What biaxial strain in the (0001) plane brings the mean nearest-neighbour distance of MoP (NiAs type) to a target value

Using PBEsol in the unnamed code, I searched for the biaxial strain in the (0001) plane at which MoP (NiAs type) has a mean nearest-neighbour distance of 2.448 Å, within 0.001 Å. As for the grid, it covers 0, +1, +2 and +3 % and nothing in between, since no other settings could be run.

At 0 %, the first calculation comes out at 2.441 Å. So far the result is too low, and stretching a crystal usually moves its atoms apart. That points to +1 %, and running it gave 2.448 Å. That is within tolerance of the target, so the search stops here.